Tuning the lattice parameter a of GeO2 (rutile) by pressure

For GeO2 (rutile), the pressure is adjusted until the lattice parameter a comes to 4.3475 Å, within 0.0030 Å. The lattice parameter a is calculated with r2SCAN+rVV10 in VASP. Runs are available only at 0, 2, 4 and 8 GPa.

The first setting is 0 GPa. It gives 4.4005 Å. The last result was too high. The next setting was chosen on the side indicated by a known effect. That effect is that pressure usually shortens the lattice parameters. With 4 GPa, the value is 4.3721 Å. A straight line through the last two results meets the target near 7.5 GPa. The run at 8 GPa gives 4.3468 Å. This is within the tolerance of the target, so the search stops.